Screening crystals with the bcc structure for a target product of resistivity and mean free path

Among 12 crystals with the bcc structure, we search for one with a product of resistivity and mean free path of 6.014 ×10⁻¹⁶ Ω m², within 0.400 ×10⁻¹⁶ Ω m². Candidates are calculated one at a time with PBE in VASP 6.6.1.

Each candidate's volume per atom, as obtained in earlier calculations, is given in the table.

| candidate | volume per atom (Å³) |
|---|---|
| Sn | 27.602 |
| Pb | 31.975 |
| In | 27.810 |
| Rb | 90.712 |
| Co | 11.035 |
| Au | 18.014 |
| Na | 36.603 |
| Mo | 15.847 |
| Fe | 11.328 |
| Nb | 18.310 |
| Bi | 31.537 |
| La | 37.936 |

Among crystals with the bcc structure, a larger volume per atom has mostly gone with a larger product of resistivity and mean free path in earlier results. The search uses this as a guide. First, Pb is calculated: 7.843 ×10⁻¹⁶ Ω m². The result is too high. Next is Sn, whose volume per atom is smaller (27.602 Å³), giving 5.993 ×10⁻¹⁶ Ω m². The result is within tolerance, and the search ends with this crystal after two runs.